### Identifying a crystal with the target elastic constant C12 among crystals that contain praseodymium

We search 11 crystals that contain praseodymium for an elastic constant C12 of 140 GPa, within 5 GPa, with one PET-OMat-S calculation in UPET per candidate. The table lists the volume per atom of each candidate from previous calculations.

| candidate | structure | volume per atom (Å³) |
|---|---|---|
| PrY | R-3m | 34.112 |
| PrTl3 | Cu3Au type | 28.872 |
| PrCdAu | P6_3/mmc | 24.607 |
| PrRu3C2 | P6/mmm | 13.038 |
| PrVSO2 | P4/mmm | 15.309 |
| PrNi2Si3 | P6/mmm | 14.883 |
| PrMnSO2 | P4/mmm | 15.144 |
| PrMn3C2 | P6/mmm | 11.306 |
| PrFeS3 | cubic perovskite | 18.921 |
| Pr2SnPb2 | P4/mbm | 31.533 |
| PrAlSO2 | P4/mmm | 14.105 |

The choice uses the trend found earlier for crystals that contain praseodymium: a larger volume per atom mostly comes with a lower elastic constant C12. For the first candidate, PrY, the elastic constant C12 is 23 GPa. Since the result is too low, we turn to a smaller volume per atom and take PrVSO2 (15.309 Å³). It gives 141 GPa. This crystal matches the target of 140 GPa within tolerance and is the one sought, found after two runs.